We have 16 crystals that contain germanium and want one whose formation energy is −1.458 eV/atom, give or take 0.100 eV/atom. The formation energy is calculated with PBE+U in VASP, one candidate at a time. Below is the mean atomic mass for every candidate, known before the search starts.

| candidate | structure | mean atomic mass (u) |
|---|---|---|
| Eu3GeO5 | R3m | 68 |
| K2MnGe2O6 | C222_1 | 34 |
| EuHf3Mn4Ge4 | Pm | 100 |
| KGdGeS4 | P2_1 | 57 |
| CaV2GeO6 | Cc | 31 |
| Sr2MnGe2O7 | P-42_1m | 41 |
| Gd2Ga3Ge4 | Cmce | 90 |
| MnCu2GeO4 | Pc | 40 |
| Gd3ZnGe2 | Pnma | 114 |
| La2Cr2GeO9 | C2/m | 43 |
| Gd3Fe4Ge4 | Immm | 90 |
| Sr3Cr2Ge4O14 | P1 | 38 |
| EuAl2Ge2O8 | P-3 | 37 |
| SrFe2Ge2O7 | Cmcm | 38 |
| K3VGe2O7 | P6_3/mmc | 33 |
| Rb2Ni2Ge2O7 | P-31m | 42 |

We lean on earlier results for crystals that contain germanium, in which a higher mean atomic mass mostly goes together with a higher formation energy. Starting with Rb2Ni2Ge2O7, we get a formation energy of −1.794 eV/atom. That is too low, so we moved to a crystal with a higher mean atomic mass: KGdGeS4, at 57 u. It gives −1.534 eV/atom. That matches the target of −1.458 eV/atom, so this crystal is our answer and the search is done.